## Screening point defects in crystals that contain selenium for a crystal with a given change in volume per atom

This section identifies a crystal among 13 point defects in crystals that contain selenium whose change in volume per atom equals -0.73 % within 0.10 %. Each candidate is calculated in turn with PBE+D3(BJ) in GPAW. We list the distance to the site's neighbours of all candidates, taken from earlier calculations, in the table below.

```
candidate,crystal structure,defect,mean distance to neighbours (Å)
WTeSe,P3m1,8.33% Bi,2.871
HfSe2,CdI2 type,"P-doped, −1.5% biaxial strain in the (0001) plane, cell of 27 atoms",2.529
VMoSeS3,P3m1,"Nb-doped, cell of 24 atoms",2.482
Ga4SeS3,P3m1,"Si-doped, cell of 32 atoms",2.270
NbTeSe,P3m1,25% Sb,2.903
Al4TeSeS2,P3m1,"Sn-doped, cell of 32 atoms",2.605
WMoSe4,P-6m2,"P-doped, cell of 24 atoms",2.413
Ga2SeS,P-6m2,"Bi-doped, cell of 32 atoms",2.708
In4TeSe2S,P3m1,"P-doped, cell of 32 atoms",2.544
GeSnSe3S,P3m1,"Bi-doped, −1.6% biaxial strain in the (0001) plane, cell of 24 atoms",2.730
GaInTeSe,P-6m2,"Si-doped, −0.5% biaxial strain in the (0001) plane, cell of 32 atoms",2.414
Se,P3_121,"S-doped, cell of 27 atoms",2.287
MgSe,zinc blende,12.5% I,3.060
```

In earlier results for point defects in crystals that contain selenium, crystals with a larger distance to the site's neighbours mostly show a larger change in volume per atom. The search relies on this trend. NbTeSe with 25% Sb comes first, with a calculated change in volume per atom of 0.20 %. A smaller distance to the site's neighbours should lower the result, so we calculate Bi-doped Ga2SeS, with 2.708 Å, and find 2.72 %. Against expectation, the result for Bi-doped Ga2SeS is further from the target, so the distance to the site's neighbours gives only partial guidance. We keep searching. To bring the value down, we move to Si-doped Ga4SeS3, which has a smaller distance to the site's neighbours (2.270 Å). Its result is -0.68 %. This crystal is therefore the one we look for, and the search ends.